At what strain along [110] under uniaxial stress does the volume per atom of Ba2SnO4 (I4/mmm) come to 17.105 Å³, within 0.010 Å³? Calculations with MACE-MPA-0 in MACE answer this. The available settings are limited to -1, 0, +1 and +2 %.

We start at 0 % and get 17.017 Å³. Our current value is too low, and stretching a crystal usually gives it more volume. The search therefore moves to +1 %, which gives 17.107 Å³. This is close enough to the target, and no further runs are needed.